This section asks which of 12 crystals that contain niobium reaches a formation energy of -2.6925 eV/atom, to within 0.1000 eV/atom. Candidates are calculated one by one with PBE in Quantum ESPRESSO.

The mean atomic mass of each candidate is already known and listed below.

| candidate | structure | mean atomic mass (u) |
|---|---|---|
| TaNbAl2O8 | Immm | 38.0 |
| NbW2CN2 | P-6m2 | 83.4 |
| TiNb3Ru4 | Cmmm | 91.4 |
| NbRuCN | P3m1 | 55.0 |
| TaNbTe8 | P422 | 129.5 |
| ZrTa2Nb2WN6 | P-6 | 75.6 |
| Nb3S2O2 | Pm | 53.5 |
| ZrNbSi2O8 | P1 | 30.7 |
| Ti5Nb | Cm | 55.4 |
| Nb2W2C3N | Fmm2 | 75.4 |
| NbMoN2 | P-3m1 | 54.2 |
| Sr3NbRu2O9 | Cmmm | 46.8 |

Earlier results for crystals that contain niobium point to a relation between mean atomic mass and formation energy. A higher mean atomic mass mostly comes with a higher formation energy. The search is guided by this relation.

Beginning with NbMoN2, the calculated formation energy is -0.7191 eV/atom. Since the result is too high, ZrNbSi2O8 is chosen next for its lower mean atomic mass of 30.7 u. It yields -2.7175 eV/atom. The result meets the target of -2.6925 eV/atom within the tolerance. This crystal is the one sought, and the search ends after two runs.